**A target surface energy among films that contain indium**

We look for a surface energy of 1.78 J/m², to within 0.06 J/m², among 15 films that contain indium, calculating the candidates one by one with PBE in GPAW.

From earlier calculations, the mean nearest-neighbour distance of each candidate is already known, and the table below lists these values.

\begin{tabular}{lrrr}
\hline
candidate & crystal structure & film & mean nearest-neighbour distance (Å) \\
\hline
InAlN2(10-10) & R-3m & 4.5 Å & 1.971 \\
InSe(110) & rock salt & 10.5 Å & 2.855 \\
In2AsP(11-20) & R3m & 4.3 Å & 2.546 \\
ScInS3(010) & Cm & 3.8 Å & 2.434 \\
Al2InP3(11-20) & P3m1 & 4.0 Å & 2.346 \\
In2SeS(100) & Pmn2\_1 & 8.2 Å & 2.533 \\
Sc2InN3(110) & I4/mmm & 9.2 Å & 2.215 \\
Ga2In3As5(010) & Cm & 6.4 Å & 2.561 \\
InBiO3(100) & Pnma & 9.1 Å & 2.155 \\
Sc2AlInN4(010) & C2/m & 4.8 Å & 2.033 \\
Sr2InSbN4(100) & C2/m & 5.8 Å & 2.292 \\
Al4InAs2P3(010) & Cm & 6.0 Å & 2.401 \\
AlGa3InAs5(010) & Cm & 4.1 Å & 2.457 \\
MgIn(110) & P4/mmm & 9.3 Å & 3.172 \\
In2SeS2(100) & C2 & 9.9 Å & 2.545 \\
\hline
\end{tabular}

Earlier results for films that contain indium show that those with a larger mean nearest-neighbour distance mostly have a lower surface energy, and we use this to guide the choice.

We start with InBiO3(100), which gives 0.64 J/m².

That is too low, so next comes a crystal with a smaller mean nearest-neighbour distance: InAlN2(10-10), whose mean nearest-neighbour distance is 1.971 Å. It gives 1.74 J/m².

This crystal meets the target of 1.78 J/m² within the tolerance, which ends the search after two runs.